Density of states near the Fermi level across crystals of three elements: finding a suitable candidate

Target: a density of states near the Fermi level of 0.582 states/eV per atom, within 0.020 states/eV per atom. Candidates: 10 crystals of three elements. Method: LDA in CP2K, one crystal per run. The structures used here were first relaxed with rev-vdW-DF2. The tabulated values were then calculated on those fixed structures.

The mean atomic mass is already known for every candidate and is listed below.

<table>
<tr><th>candidate</th><th>mean atomic mass (u)</th></tr>
<tr><td>Mn2AsP2 (P6_3/mmc)</td><td>49.35</td></tr>
<tr><td>ScBN2 (C2/m)</td><td>20.95</td></tr>
<tr><td>TiMnSe3 (R3m)</td><td>67.94</td></tr>
<tr><td>MnGeO2 (C2/m)</td><td>39.89</td></tr>
<tr><td>ZnGeO2 (P4/nmm)</td><td>42.50</td></tr>
<tr><td>Cd2TeSe (C2/m)</td><td>107.85</td></tr>
<tr><td>BSbN2 (C2/m)</td><td>40.15</td></tr>
<tr><td>AlBP2 (P3m1)</td><td>24.93</td></tr>
<tr><td>CrPb2N2 (I4/mmm)</td><td>98.88</td></tr>
<tr><td>CuSn3O4 (P4mm)</td><td>60.46</td></tr>
</table>

For crystals of three elements, previous results indicate that the density of states near the Fermi level mostly rises with the mean atomic mass: a higher mean atomic mass tends to mean a higher density of states near the Fermi level. The choice of candidate follows this trend.

We start with CrPb2N2. It gives 0.854 states/eV per atom. Too high. We move to a crystal with a lower mean atomic mass, namely TiMnSe3 (67.94 u), which gives 0.623 states/eV per atom. According to a straight line through the two most recent results, the target corresponds to a mean atomic mass of about 62.45 u. The candidate closest to this value is CuSn3O4, with 60.46 u, and it produces 0.218 states/eV per atom. Where this leaves us: the wanted crystal should have a mean atomic mass no lower than 60.46 u and no higher than 67.94 u. No candidate left untried meets that condition, so the search is closed after three runs. The best result was 0.623 states/eV per atom, obtained for TiMnSe3.